The aim is the biaxial strain in the (10-10) plane giving Si5Ge2SnC4 (P3m1) a volume per atom of 15.25 Å³, within 0.04 Å³, found by PBE calculations in the unnamed code. Values exist only at -1.5, 0, +1.5 and +3 %, with no intermediate settings.

The first run, at -1.5 %, gives 14.35 Å³. The result is too low, and because stretching a crystal usually gives it more volume, the correction points toward 0 %. The run there gives 14.65 Å³.

By a straight line through the two latest runs, the target lies at about +3.0 %, so +3 % is next, giving 15.23 Å³. As this lies within the tolerance, no further runs are needed. The search took three runs.

The following table lists all runs in chronological order.

| strain (%) | volume per atom (Å³) |
|---|---|
| -1.5 | 14.35 |
| 0 | 14.65 |
| 3 | 15.23 |